### A target ionisation energy among films with (11-20) faces

This search runs through 12 films with (11-20) faces, one calculation at a time, until one has an ionisation energy of 6.07 eV, within 0.07 eV. All calculations use r2SCAN in VASP 6.6.1. The crystal structures used here had been relaxed beforehand with a different method, PBEsol.

The starting point is the band gap of each candidate, which earlier calculations have already supplied:

```json
[
  {"candidate": "AlInSbN(11-20)", "crystal structure": "P3m1", "film": "3.9 Å", "band gap (eV)": 1.874},
  {"candidate": "KBiS2(11-20)", "crystal structure": "–", "film": "10 Å, K at the surface", "band gap (eV)": 1.468},
  {"candidate": "Si2GeSn(11-20)", "crystal structure": "R3m", "film": "8.2 Å, H-capped", "band gap (eV)": 1.364},
  {"candidate": "Ge7C(11-20)", "crystal structure": "P3m1", "film": "9.5 Å", "band gap (eV)": 0.201},
  {"candidate": "MgZnSeS(11-20)", "crystal structure": "R3m", "film": "8.0 Å", "band gap (eV)": 3.033},
  {"candidate": "LiAgCl2(11-20)", "crystal structure": "R3m", "film": "8.0 Å", "band gap (eV)": 3.321},
  {"candidate": "K4HgP2(11-20)", "crystal structure": "R-3m", "film": "11.2 Å", "band gap (eV)": 0.940},
  {"candidate": "Si3Ge(11-20)", "crystal structure": "P3m1", "film": "7.7 Å, H-capped", "band gap (eV)": 1.929},
  {"candidate": "SnPbTeSe(11-20)", "crystal structure": "R3m", "film": "8.8 Å", "band gap (eV)": 0.965},
  {"candidate": "Ge2Sn(11-20)", "crystal structure": "P-3m1", "film": "6.3 Å, H-capped", "band gap (eV)": 1.316},
  {"candidate": "Ge3C(11-20)", "crystal structure": "P3m1", "film": "7.2 Å", "band gap (eV)": 0.181},
  {"candidate": "Cd2AsCl(11-20)", "crystal structure": "P3m1", "film": "6.6 Å", "band gap (eV)": 1.315}
]
```

Previous results for films with (11-20) faces point to a pattern. Those with a larger band gap tend to have a higher ionisation energy, and this pattern steers the search.

For LiAgCl2(11-20), tried first, the ionisation energy is 6.78 eV. Too high, so we move to a smaller band gap. The choice is Si3Ge(11-20), whose band gap is 1.929 eV, and its result is 5.00 eV. A linear estimate from the two latest results suggests a band gap of roughly 2.766 eV. Among those not yet tried, MgZnSeS(11-20) is nearest, with 3.033 eV. Its result is 6.29 eV. After three runs, the search comes up empty. The results point to a band gap somewhere between 1.929 eV and 3.033 eV for the wanted crystal, but no remaining candidate has one there. The nearest was MgZnSeS(11-20), at 6.29 eV.